The aim is to set the biaxial strain in the (0001) plane so that AlIn3As3N (P3m1) reaches a volume per atom of 23.976 Å³, to within 0.060 Å³. Calculations with r2SCAN+SOC in the unnamed code are used for this. Runs are only possible at -1.2, 0, +1.2 and +2.4 %.

Run one, at -1.2 %, returns 23.160 Å³. The result so far is too low. Physics gives a guide here: stretching a crystal usually gives it more volume. Following it, we choose 0 % and obtain 23.562 Å³. A linear estimate from the last two points puts the target near +1.2 %. We run at +1.2 %, the closest setting on offer, and get 23.971 Å³. The result falls within the tolerance. No further runs are needed.